This section describes how I searched for the strain along a shortest lattice vector under uniaxial stress at which the film height of ZrHfSiGeTe8 (single layer) equals 7.480 Å within 0.006 Å, with calculations at the SevenNet-l3i5 level in SevenNet 0.13.0. Only -1, 0, +1 and +2 % can be used as settings.

The first run, at +1 %, gives 7.396 Å. The result falls short of the target, but from one run I cannot tell whether to increase or decrease the setting. A second run at +2 % gives 7.358 Å. A straight line through the last two runs reaches the target at about −1.2 %. The nearest available setting is −1 %, which gives 7.481 Å. This is within the tolerance of the target, so I stopped the search here.